For In2AsP (P-4m2), the question is which biaxial strain in the (110) plane gives a maximum zone-centre phonon frequency without LO shift of 289 cm⁻¹ within 1 cm⁻¹. It is answered with PET-OMAD-S calculations, run in UPET 0.3.1. For this question the available settings are -1, 0, +1 and +2 %. No other values can be computed.

At 0 %, the first run yields 297 cm⁻¹.

This lies above the target. To see which way the value moves, a second run is made at +2 %, which gives 289 cm⁻¹.

The target, 289 cm⁻¹, is reached within the tolerance, so the search ends.